This search asks which strain along [110] under uniaxial stress gives Pd5B (I4/mmm) a density of 11.039 g/cm³, with a tolerance of 0.007 g/cm³. The answer comes from a series of calculations with PET-OMAD-S in UPET. Only -2.4, -1.2, 0, +1.2 and +2.4 % are available as settings for the runs, and any answer must be chosen from among them.

Our first calculation, at 0 %, yields 11.000 g/cm³. With a value that is too low, we can use what physics tells us to pick the next setting. In this case stretching a crystal usually lowers its density, which points toward −2.4 %, and that setting gives 11.066 g/cm³. If we draw a straight line through the two most recent results, it meets the target near −1.4 %. We therefore run at −1.2 %, the closest available setting, and get 11.038 g/cm³. That result is close enough to the target, 11.039 g/cm³, and the search ends after three runs.

Before moving on, let us collect the runs we have just described in one table, keeping the order in which they were done.

| strain (%) | density (g/cm³) |
|---|---|
| 0 | 11.000 |
| −2.4 | 11.066 |
| −1.2 | 11.038 |